The target is a lattice parameter b of 7.4471 Å for In4PN3 (Pmm2), with a tolerance of 0.0040 Å. We vary the share of In replaced by Hg and calculate each setting with r2SCAN in VASP 6.6.1. The choice is limited to 0, 6.25, 12.5 and 25 %. Runs at other settings are not possible.

Our starting point is 12.5 %, which gives 7.5139 Å. This is too high, and one run does not tell us which way to go, so a second run is made at 0 %. It gives 7.4494 Å. That is close enough to the target of 7.4471 Å, and the search stops after two runs.